Calculations with PET-OMAD-S, run in UPET, are used here to find the pressure that brings the volume per atom of CdO (rock salt) to 12.30 Å³ within 0.03 Å³. Not every setting is open to calculation. Runs can be carried out at 0, 2, 4, 6 and 8 GPa only.

At 0 GPa, the starting point, the result is 12.96 Å³. It is well established that pressure lowers the volume per atom. Given that the current value is too high, 4 GPa is the natural next choice, and it yields 12.61 Å³. The last two points, joined by a straight line, suggest about 7.5 GPa. Taking the nearest setting, 8 GPa, the result is 12.32 Å³. Close enough: the search is complete.